# Which pressure gives TiAl6Ni (C2/m) the mean nearest-neighbour distance I want

To find the pressure at which the mean nearest-neighbour distance of TiAl6Ni (C2/m) comes to 2.6092 Å, give or take 0.0020 Å, I did a series of PBEsol runs in VASP. Runs are possible at 0, 2.5, 5 and 10 GPa and at no other settings.

I began with 0 GPa and got 2.6182 Å.

The result so far is too high. Since pressure usually brings the atoms closer together, I moved to 2.5 GPa, which gives 2.6090 Å.

This lies within the tolerance, which ends the search after two runs.